Among 14 crystals of space group P4/mmm, a crystal with a maximum zone-centre phonon frequency without LO shift of 284 cm⁻¹ ± 20 cm⁻¹ is sought. Candidates are calculated one by one with vdW-DF-cx in SIESTA 5.4.2. Earlier calculations give the following values of the volume per atom for the candidates.

```
candidate   volume per atom (Å³)
Zr2CN                       12.4
MgZnO2                       9.8
ZrNbCN                      11.6
Li2SnPb                     21.4
HfTiN2                      10.6
RbSr3AsSe2                  35.9
CaCoO2                      11.2
KLaSn2O6                    13.8
ZrTiGe2                     18.9
Sc5InN6                     11.6
MgCuO2                      10.2
VGa                         13.8
InSnTe2                     31.4
GaSnTe2                     29.4
```

Earlier results for crystals of space group P4/mmm show that those with a larger volume per atom mostly have a lower maximum zone-centre phonon frequency without LO shift. This guides the choice of candidates. Starting with MgZnO2 gives 489 cm⁻¹. Since the result exceeds the target, the search turns to ZrTiGe2, whose volume per atom is larger, at 18.9 Å³. Its result is 280 cm⁻¹. This crystal satisfies the tolerance for the target value 284 cm⁻¹, which ends the search after two runs.